### Going through crystals that contain silicon for one with the wanted formation energy

Looking for a formation energy of −0.8727 eV/atom within 0.1000 eV/atom among 10 crystals that contain silicon, calculating one candidate at a time with PBEsol in VASP 6.6.1. Each candidate's volume per atom is known from previous calculations and listed below.

\begin{tabular}{lr}
\hline
candidate & volume per atom (Å³) \\
\hline
TaSi2B (P3m1) & 13.58 \\
SiGeO4 (I4\_1md) & 8.63 \\
NbVSi2 (Pmmm) & 14.18 \\
Si3Sn13 (P3m1) & 31.80 \\
Sc2AgSiN4 (P-6m2) & 12.26 \\
Pd2Pt2SiGe (P-6m2) & 14.43 \\
BeCu2SiSeS3 (Cm) & 17.01 \\
Co3PdSi2Ge2 (Pm) & 12.82 \\
HfWSi4Sn2O16 (P-4m2) & 10.75 \\
HfSiO4 (I4\_1md) & 10.13 \\
\hline
\end{tabular}

For crystals that contain silicon, past results show volume per atom and formation energy mostly rising together: a larger volume per atom, a higher formation energy. That steers the search. Pd2Pt2SiGe goes first and gives −0.3825 eV/atom. Since the value exceeds the target, the next candidate is Sc2AgSiN4, whose volume per atom is smaller at 12.26 Å³. Its result is −0.8579 eV/atom. This one fits −0.8727 eV/atom within the tolerance, so the search ends here after two runs.